## Finding a crystal with a wanted work function among films with (010) faces that contain copper

The question was which of 10 films with (010) faces that contain copper has a work function of 4.70 eV, within 0.05 eV. The work function had to be calculated with PBE in Quantum ESPRESSO for one candidate at a time. Earlier calculations provide the mean nearest-neighbour distance for all of the candidates, which I list here.

```
candidate,crystal structure,film,mean nearest-neighbour distance (Å)
NiCu5(010),C2/m,5.4 Å,2.51
CuAgS2(010),P2_1/c,9.5 Å,2.29
Ti2Al3Cu(010),Cm,7.7 Å,2.63
CoNiCu(010),Imm2,3.6 Å,2.42
CuAsS(010),Pnma,3.8 Å,2.23
CoCu3Ag(010),Imm2,7.3 Å,2.54
MgCu2O3(010),Pmmn,9.5 Å,1.96
Al3CoCuRu(010),Amm2,4.1 Å,2.51
CoCuSiGe(010),Pmn2_1,5.6 Å,2.35
TiCu2Mo(010),Pmn2_1,9.6 Å,2.54
```

Among films with (010) faces that contain copper, a larger mean nearest-neighbour distance has mostly gone together with a smaller work function in earlier results, and this guided the search.

The search began with TiCu2Mo(010), which gave 4.15 eV. That is too low, so I took a crystal with a smaller mean nearest-neighbour distance next: CuAgS2(010), with a mean nearest-neighbour distance of 2.29 Å. It gave 5.52 eV. A linear estimate from the last two results gives a mean nearest-neighbour distance of about 2.44 Å. The closest remaining candidate is CoNiCu(010), with 2.42 Å, which gave 4.80 eV. The result being too high, the next candidate was NiCu5(010), which has a larger mean nearest-neighbour distance (2.51 Å). It gave 4.70 eV. This is the crystal I was looking for, so the search ends here.